### Matching a defect formation energy specification within selenium vacancies

This memo reports a search among 13 selenium vacancies for one with a defect formation energy of 2.12 eV, to within 0.07 eV. Candidates are calculated one after another with rev-vdW-DF2 using VASP 6.6.1.

The table below lists the maximum shift of a host atom of each candidate, taken from earlier calculations.

| candidate | crystal structure | defect | max. shift of a host atom (Å) |
|---|---|---|---|
| BiSbTe2Se | R3m | Se vacancy (6-fold site), cell of 29 atoms | 0.283 |
| TaMoSe2S2 | P-6m2 | Se vacancy, cell of 23 atoms | 0.050 |
| TiSnSe2S2 | P3m1 | Se vacancy (next to 3 Ti), cell of 23 atoms | 0.261 |
| GeSb2Te2Se2 | R3m | Se vacancy (next to 3 Ge and 3 Sb), cell of 27 atoms | 0.153 |
| WMoSe4 | P-6m2 | Se vacancy (next to 3 W), cell of 23 atoms | 0.100 |
| Nb2W2Te3Se5 | P3m1 | Se vacancy (site 3 of 5), cell of 35 atoms | 0.140 |
| Zr2HfTaSe8 | P2/m | Se vacancy (next to 2 Hf and 1 Zr), cell of 23 atoms | 0.060 |
| W2Mo2TeSe7 | Pm | Se vacancy (site 6 of 7), cell of 23 atoms | 0.138 |
| Sb4Te2Se3S | Cm | Se vacancy (site 3 of 3), cell of 29 atoms | 0.480 |
| TaNbW2Se8 | Pmm2 | Se vacancy (site 4 of 4), cell of 23 atoms | 0.084 |
| MoSeS | P6_3mc | Se vacancy, cell of 23 atoms | 0.050 |
| BiSb3Te3Se3 | R3m | Se vacancy (next to 3 Sb), cell of 29 atoms | 0.111 |
| Ge2SnTe2Se | P3m1 | Se vacancy, cell of 23 atoms | 0.208 |

Guided by earlier results for selenium vacancies, where a larger maximum shift of a host atom mostly came with a lower defect formation energy, the search picks candidates accordingly. The first candidate is the Se vacancy in WMoSe4, and its defect formation energy comes out as 3.09 eV. Next, the Se vacancy in BiSbTe2Se, picked for its larger maximum shift of a host atom of 0.283 Å because the last value was too high. It returns 2.07 eV. Since this crystal fits, the search stops after two runs.